**A search of films that contain cadmium for a target electron affinity**

In this example we ask which of 10 films that contain cadmium has an electron affinity of 3.74 eV, within 0.03 eV. The electron affinity is calculated for one candidate at a time, using r2SCAN in GPAW 26.7.0. Before we begin, it is helpful to see the band gap of each candidate. The values in the table come from earlier calculations.

```
candidate        crystal structure    film  band gap (eV)
CdP2(010)                   Pna2_1   8.2 Å            0.9
MgCd2S3(100)                Pmn2_1   4.1 Å            2.9
Zn2CdSe3(11-20)               P3m1   6.1 Å            2.2
MgZn2CdS4(010)                  Cm   9.8 Å            2.9
Cd2SeS(100)                 Pmn2_1   6.3 Å            2.0
CdBiS2Br(100)                 C2/m  13.3 Å            1.2
Cd3Te2Se(010)                 Imm2  20.2 Å            1.3
Cd3Se2S(100)                  Imm2   4.3 Å            2.3
ZnCdTeSe(11-20)                R3m   4.3 Å            2.5
CaCd2P2(11-20)               P-3m1   6.5 Å            0.8
```

Among films that contain cadmium, a larger band gap has mostly gone together with a smaller electron affinity in earlier results. This helps us decide which candidate to try next.

We begin with ZnCdTeSe(11-20). Its electron affinity comes out as 3.33 eV.

This is too low, so we next choose a crystal with a smaller band gap: Cd3Te2Se(010), whose band gap is 1.3 eV. It gives 4.29 eV.

The last two results define a straight line, which reaches the target at a band gap of approximately 2.0 eV. The remaining candidate nearest to this is Cd2SeS(100), with 2.0 eV, and it gives 3.98 eV.

If we draw a straight line through the last two results, we expect the target near a band gap of 2.5 eV. The closest remaining crystal is Cd3Se2S(100) (2.3 eV), which yields 3.73 eV.

Its value matches the target of 3.74 eV within the tolerance, so this crystal is the one we sought.